For KYS2 (R-3m), the pressure giving a minimum direct gap of 2.790 eV within 0.010 eV is located with PBE calculations in CP2K 2026.2. Runs exist for 0, 2, 4 and 6 GPa and for no other setting.

The first run, at 4 GPa, gives 2.870 eV. The result is above the target. To find the direction, a second run is made at 2 GPa, which gives 2.953 eV. A straight line through the last two runs reaches the target at about 5.9 GPa. The nearest available setting, 6 GPa, gives 2.790 eV. This meets the target within tolerance, which ends the search.